The question is which of 11 crystals with the rutile structure has a lattice parameter a of 4.5885 Å, to within 0.0600 Å. To answer it, we calculate the lattice parameter a candidate by candidate, using WC in GPAW 26.7.0. Before we start, the table shows the known mean atomic mass of every candidate.

\begin{tabular}{lr}
\hline
candidate & mean atomic mass (u) \\
\hline
PbO2 & 80 \\
GeO2 & 35 \\
TiO2 & 27 \\
MgH2 & 9 \\
CaCl2 & 37 \\
HfO2 & 70 \\
SiO2 & 20 \\
SnO2 & 50 \\
NiF2 & 32 \\
SiSe2 & 62 \\
RuO2 & 44 \\
\hline
\end{tabular}

To choose well, we use what earlier results show for crystals with the rutile structure, namely that a higher mean atomic mass mostly comes with a larger lattice parameter a. First we calculate MgH2 and get a lattice parameter a of 4.4683 Å. The value is below the target. We move to a higher mean atomic mass and pick SiO2, with 20 u, which gives 4.2091 Å. SiO2 moved us away from the target, which the rule of thumb did not predict. This shows that the mean atomic mass is only part of the story. We continue the search. To bring the value up, we go to a crystal with a higher mean atomic mass: NiF2, at 32 u. This gives 4.6300 Å. This is the one we were after, with the target of 4.5885 Å met, and the search ends after three runs.